Strain along [100] under uniaxial stress as a means of setting the volume per atom of Ca2Cu (Pnma)

The aim is to find, by calculation with PBE+D3(BJ) in CP2K, the strain along [100] under uniaxial stress for which the volume per atom of Ca2Cu (Pnma) equals 30.06 Å³ within 0.03 Å³. Calculations are available at 0, +1.2, +2.4 and +3.6 % and at no other settings.

The first run, at +3.6 %, gives 30.25 Å³.
So far the result is too high. It is known that stretching a crystal usually gives it more volume, and this points the search toward +1.2 %. The value there is 29.88 Å³.
Fitting a straight line to the last two runs gives an estimate of about +2.4 % for the target. With +2.4 % as the nearest available setting, the result is 30.07 Å³.
The target of 30.06 Å³ is thereby met within the tolerance, after three runs in all.